The question is at which pressure the mean nearest-neighbour distance of CdPbS2 (I4/mcm) reaches 2.75 Å, within 0.01 Å. Calculations with PBE in the unnamed plane-wave code answer it. Each run must use one of the settings 0, 1.5, 3, 4.5 and 6 GPa.

At 4.5 GPa the result is 2.70 Å.

The result up to now is too low. The relevant fact is that pressure usually brings the atoms closer together. This points toward 1.5 GPa. At 1.5 GPa the value is 2.73 Å.

Drawing a straight line through the last two results gives about -0.5 GPa. The closest setting available is 0 GPa. It yields 2.75 Å.

This lies within the tolerance, and the search ends.